Which of 10 crystals of three elements has a band gap of 6.50 eV, within 0.20 eV? The band gap is calculated with revPBE in ABINIT, one candidate at a time. The geometries used here were relaxed with r2SCAN first. The following table gives the mean atomic mass, known in advance, for all candidates:

| candidate | mean atomic mass (u) |
|---|---|
| MgZnO2 (R3m) | 30.42 |
| Si5GePb2 (Cm) | 78.43 |
| MgZrO3 (Cm) | 32.71 |
| BaPbO3 (Imma) | 78.51 |
| Si2CO6 (C222) | 18.24 |
| CsSnBr3 (cubic perovskite) | 98.27 |
| LiBiS2 (R-3m) | 70.01 |
| Si4GeC3 (P-4m2) | 27.63 |
| Hf3Ta3C4 (P3m1) | 112.64 |
| SiGeO4 (Imm2) | 27.45 |

We rely on a trend seen in crystals of three elements. There, the band gap is mostly smaller when the mean atomic mass is higher. The trend applies only to crystals of three elements.

The search begins with CsSnBr3. The result is 0.58 eV.

Since the result is too low, the next choice is Si2CO6, with a lower mean atomic mass of 18.24 u. The calculation gives 6.37 eV.

This crystal is the one we were looking for. The search ends after two runs.